### Selection from crystals of three elements by longitudinal speed of sound

For 12 crystals of three elements, the aim was to find one with a longitudinal speed of sound of 4.3 km/s, within 0.1 km/s. The longitudinal speed of sound was obtained one candidate at a time, with r2SCAN in the unnamed plane-wave code. Earlier calculations have already provided the mean nearest-neighbour distance of every candidate. These values are listed here:

| candidate | mean nearest-neighbour distance (Å) |
|---|---|
| AlRu2Mo (Heusler) | 2.63 |
| NbVMo (I4mm) | 2.68 |
| Al2CoRu (P4/mmm) | 2.51 |
| Li8GeO6 (P6_3cm) | 1.88 |
| TiNbMo2 (P2/m) | 2.72 |
| AlFeCo2 (Heusler) | 2.45 |
| CuAgPt (half-Heusler) | 2.53 |
| Hf2AlCu (P4/mmm) | 2.84 |
| Sc3AgN (Pm-3m) | 2.39 |
| Ga3AlN4 (R-3m) | 2.08 |
| GaIn5As6 (P31m) | 2.56 |
| ScWO4 (Cmmm) | 1.97 |

Among crystals of three elements, earlier results indicate that the longitudinal speed of sound is mostly lower where the mean nearest-neighbour distance is larger. This served as a guide in the search.

A value of 7.2 km/s was obtained for Al2CoRu, the first candidate.

To bring the result down, TiNbMo2 was taken next, as its mean nearest-neighbour distance of 2.72 Å is larger. It gave 5.7 km/s.

Too high a result was obtained, and the next candidate, Hf2AlCu, was picked for its larger mean nearest-neighbour distance of 2.84 Å. Its result is 4.3 km/s.

This agrees with the target of 4.3 km/s within the tolerance, and the search was concluded with this crystal. In total, three runs were made.